Target: a surface energy of 2.4 J/m², within 0.1 J/m². Candidates: 13 films with (11-20) faces. Each is calculated in turn with PBEsol in GPAW.

Each candidate's mean nearest-neighbour distance is already known from earlier calculations, as listed below.

```
candidate,crystal structure,film,mean nearest-neighbour distance (Å)
Ti2Pt2SiGe(11-20),R3m,4.2 Å,2.44
CdPb(11-20),WC type,8.5 Å,3.05
Ba2Li2CS(11-20),P-6m2,8.3 Å,2.41
MgZnTe2(11-20),R3m,8.8 Å,2.63
AlCo(11-20),R-3m,6.7 Å,2.42
AuSn(11-20),NiAs type,4.3 Å,2.73
B3BiSbAs(11-20),P3m1,3.7 Å,2.09
Si2Ge5C(11-20),P3m1,7.5 Å,2.23
AlB2(11-20),P6/mmm,4.5 Å,1.91
YSi2(11-20),P6/mmm,4.1 Å,2.62
Ge3TeSeS(11-20),P3m1,5.9 Å,2.48
AlN(11-20),wurtzite,9.3 Å,1.85
AlInTeC(11-20),R3m,3.6 Å,2.17
```

Earlier results for films with (11-20) faces suggest that a larger mean nearest-neighbour distance usually comes with a lower surface energy. The search uses this. The search starts with AuSn(11-20), which gives 0.7 J/m². Since the value is too low, B3BiSbAs(11-20) is tried next for its smaller mean nearest-neighbour distance of 2.09 Å. It gives 0.9 J/m². Below the target. AlN(11-20) has a smaller mean nearest-neighbour distance, 1.85 Å, and gives 2.4 J/m². This crystal meets the target of 2.4 J/m², and the search ends after three runs.